### Looking through crystals of space group R3m that contain antimony for a given minimum direct gap

Among 9 crystals of space group R3m that contain antimony, which one has a minimum direct gap of 1.567 eV to within 0.050 eV? We calculate the minimum direct gap with HSE06 in VASP, taking one candidate at a time. The crystal structures used here had been relaxed beforehand with PBEsol.

Before the search begins, the mean atomic mass is known for all candidates. The values are listed below.

| candidate | mean atomic mass (u) |
|---|---|
| GaInSb2 | 107.0 |
| AlInSbAs | 84.6 |
| BiSbSe3 | 113.5 |
| CuSbSeO | 70.1 |
| InCdSbS | 95.3 |
| GaAlSb2 | 85.1 |
| Al4InSb5 | 83.2 |
| Al4GaSb2P3 | 51.4 |
| Al2GaInSb4 | 90.7 |

Among crystals of space group R3m that contain antimony, a higher mean atomic mass mostly goes with a smaller minimum direct gap, as earlier results show. This tells us which candidates to try first. Starting with CuSbSeO, we obtain a minimum direct gap of 1.886 eV. We are above the target, so a crystal with a higher mean atomic mass comes next. For AlInSbAs, with 84.6 u, the value is 0.765 eV. Since the value is too low, we choose Al4InSb5, which has a lower mean atomic mass of 83.2 u. The calculation yields 1.593 eV. With this value inside the tolerance, the search is complete after three runs, and this crystal is the one sought.